For Ga3InSe2S2 (P3m1), we seek the pressure that yields a lattice parameter c of 15.49 Å to within 0.05 Å, by means of PET-OMat-S+D3(BJ) calculations in UPET. The settings considered here are limited to 0, 1.5, 3 and 6 GPa.

A first run is performed at 0 GPa and gives 15.84 Å. The result to date is too high. It is established that pressure usually shortens the lattice parameters, so the search continues with 3 GPa, for which a value of 15.25 Å is obtained. From a linear estimate through the last two points, the target should lie at roughly 1.8 GPa. At 1.5 GPa, the closest available setting, we obtain 15.49 Å. As this matches 15.49 Å within the tolerance, the procedure is complete after three runs.